# A search among crystals that contain oxygen for a given band gap

Which of 12 crystals that contain oxygen has a band gap of 1.08 eV, within 0.10 eV? The band gap is calculated for one candidate at a time, with PBE+D3 in CP2K.

The table below shows the formation energy for each candidate. The values come from earlier calculations.

| candidate | structure | formation energy (eV/atom) |
|---|---|---|
| In2O3 | R3m | −1.50 |
| AlGa3O6 | R3 | −2.16 |
| ZnSn3O4 | Pmm2 | −1.15 |
| MgZn5O6 | Cm | −1.65 |
| Mg3Zn4O7 | R3m | −1.92 |
| BaGeSO2 | P4/mmm | −1.46 |
| Zn4B3SbO10 | Cm | −1.76 |
| HgGeO3 | R32 | −0.94 |
| AlHO2 | Cmc2_1 | −2.36 |
| SrO | P6_3/mmc | −2.72 |
| In2O3 | R-3 | −1.51 |
| KIO3 | R3m | −0.86 |

Earlier results for crystals that contain oxygen show a trend. Those with a higher formation energy mostly have a smaller band gap. We use this to guide the choice.

We start with SrO, which gives 2.64 eV. The value exceeds the target. AlGa3O6, whose formation energy is higher at −2.16 eV/atom, is calculated next. It gives 3.00 eV. AlGa3O6 does not follow the rule of thumb. Its result lies further from the target, which shows that the formation energy is not all that counts. The search continues. Since the value is too high, we move to a higher formation energy. The candidate is BaGeSO2 (−1.46 eV/atom), which gives 0.00 eV. A straight line through the last two results puts the target at a formation energy of about −1.71 eV/atom. Of the candidates left, Zn4B3SbO10 comes nearest, with −1.76 eV/atom. It gives 2.44 eV. Joining the last two results by a straight line points to a formation energy near −1.59 eV/atom. MgZn5O6 is nearest among those left, with −1.65 eV/atom, and gives 1.07 eV. The result is close enough to the target of 1.08 eV. This crystal is the answer, found after five runs.